At which pressure does the density of AlGa2In3AsN5 (P3m1) reach 6.15 g/cm³, within 0.02 g/cm³? I answer this with PBEsol calculations in the unnamed code. The workflow only runs at a fixed set of settings, so I can choose among 0, 2, 4 and 8 GPa and no other values.

My first run is at 8 GPa and gives 6.41 g/cm³.
At this point the result was too high. It is known that pressure raises the density, so the next run used 2 GPa and gave 6.15 g/cm³.
This result is close enough to the target of 6.15 g/cm³, and I end the search after two runs.